So for Ti3VC2N2 (Cm), we're looking for the biaxial strain in the (001) plane where the mean nearest-neighbour distance comes out at 1.995 Å, within 0.002 Å. The runs are GFN1-xTB, done in tblite. Runs are possible at -3.6, -2.4, -1.2 and 0 %. That's the full list.

At 0 %, the result is 2.036 Å. That's our starting point. The last value was too high. We know stretching a crystal usually moves its atoms apart. That tells us the side to search. -1.2 % is next, and it gives 2.032 Å. Still short of the target. We go further, to -2.4 %. There it's 2.013 Å. Put a straight line through those two points. The target sits at roughly -3.5 %. We run -3.6 %, the nearest setting, and get 1.995 Å. That is within the tolerance. We stop here.

Here is the full list of runs, in the order they were done.

```json
[
  {"strain (%)": 0, "mean nearest-neighbour distance (Å)": 2.036},
  {"strain (%)": -1.2, "mean nearest-neighbour distance (Å)": 2.032},
  {"strain (%)": -2.4, "mean nearest-neighbour distance (Å)": 2.013},
  {"strain (%)": -3.6, "mean nearest-neighbour distance (Å)": 1.995}
]
```